We seek the biaxial strain in the (110) plane at which MnFeNi6 (P4/mmm) has a volume per atom of 10.60 Å³, to within 0.02 Å³, and we use PBEsol in VASP 6.6.1 to find it. We can run the calculation only at -2.25, -1.5, -0.75 and 0 %.

We start the search at 0 %, which gives 10.72 Å³.

The value so far is too high. Since stretching a crystal usually gives it more volume, the next run moves to -0.75 %, which gives 10.61 Å³. This lies within the tolerance, and the search ends after two runs.